We want to know at which share of Te replaced by S the volume per atom of HgTe (zinc blende) comes to 35.2 Å³, allowing 0.5 Å³ either way. PET-OMat-S+D3(BJ) calculations in UPET will tell us. In this exercise, calculations are limited to 0, 25, 50, 75 and 100 %.

We start at 50 % and get 30.4 Å³.

We are below the target. To find out which direction helps, we run at 100 % as well, which gives 25.9 Å³.

That moved away from the target. We therefore turn around and try 25 %, which gives 32.7 Å³.

This is an improvement, but not yet enough, so we continue to 0 % and get 35.2 Å³.

That meets the target of 35.2 Å³ within the tolerance, and the search ends.